### Pressure and the maximum atomic spin moment of Ca2FeMoBi4 (P-4m2)

The task is to find the pressure that brings the maximum atomic spin moment of Ca2FeMoBi4 (P-4m2) to 2.598 μB. A deviation of up to 0.009 μB is accepted. We use PBEsol in SIESTA. Before these calculations, the structures were relaxed with a different method, PBE. Only the settings 0, 1.5, 3, 4.5 and 6 GPa are available for runs.

The search begins at 0 GPa, with a result of 2.663 μB. The search started from an extreme setting. That run gave a value that was too high. All remaining settings therefore lie on one side. The next choice was 1.5 GPa, which gave 2.598 μB. With 2.598 μB at 1.5 GPa, the target is met. This took two runs.